Among 12 sheets that contain chromium, the search looks for one with an electron affinity of 4.69 eV (within 0.05 eV). Each candidate is calculated separately with PBEsol in VASP 6.6.1. Earlier calculations give the mean nearest-neighbour distance for every candidate, as shown in the following table.

```
candidate	mean nearest-neighbour distance (Å)
VCr2CoCl12	2.281
CrBr3	2.478
Cr2BrClO2	2.103
CrSiTe3	2.519
CrCoCl6	2.236
CrPS4	2.102
CrSBr	2.399
CrGaBr6	2.485
VCrCl6	2.329
TiCrCl6	2.351
CrAlBr6	2.483
CrCoS2Br2	2.321
```

Within sheets that contain chromium, previous results show an opposite trend between the two properties: as the mean nearest-neighbour distance increases, the electron affinity mostly decreases. The next candidate is chosen with this in mind.

VCr2CoCl12 is calculated first, with a result of 5.70 eV.

That is above the target. The next candidate therefore has a larger mean nearest-neighbour distance: CrSiTe3, at 2.519 Å, which gives 4.57 eV.

By a linear estimate from the last two results, the target corresponds to a mean nearest-neighbour distance near 2.494 Å. The closest remaining candidate is CrGaBr6 (2.485 Å), which yields 4.80 eV.

The closest result in this search was 4.80 eV, for CrGaBr6. According to the results and the rule used to choose candidates, the wanted crystal would need a mean nearest-neighbour distance between 2.485 Å and 2.519 Å. Among the candidates not yet tried, none lies in that range, so the search closes without a match.